A worked search: Debye temperature across crystals of two elements

In this example we search 8 crystals of two elements for one with a Debye temperature of 525 K, within 20 K. Each candidate's Debye temperature is calculated in turn with PET-OMAD-S in UPET 0.3.1. The table below lists the mean atomic mass of each candidate, which is already known.

```json
[
  {"candidate": "Si7Ge5 (P3m1)", "mean atomic mass (u)": 46.65},
  {"candidate": "Al3Pt5 (Cmmm)", "mean atomic mass (u)": 132.04},
  {"candidate": "AlN (R3m)", "mean atomic mass (u)": 20.49},
  {"candidate": "Pd8Mo (I4/mmm)", "mean atomic mass (u)": 105.26},
  {"candidate": "GeC3 (P-4m2)", "mean atomic mass (u)": 27.17},
  {"candidate": "ScP (rock salt)", "mean atomic mass (u)": 37.97},
  {"candidate": "CaCu5 (P6/mmm)", "mean atomic mass (u)": 59.63},
  {"candidate": "Al3Sn (P6_3/mmc)", "mean atomic mass (u)": 49.91}
]
```

Earlier results for crystals of two elements show that those with a higher mean atomic mass mostly have a lower Debye temperature. We use this to guide our choice.

We start with Al3Sn, whose Debye temperature comes out as 171 K. That is too low, so we pick a crystal with a lower mean atomic mass: AlN, whose mean atomic mass is 20.49 u. It gives 902 K. The last two results define a straight line that reaches the target at a mean atomic mass of about 35.66 u. ScP, with 37.97 u, is the closest of the remaining crystals, and it gives 523 K. This lies within the tolerance, so we have found our crystal after three runs.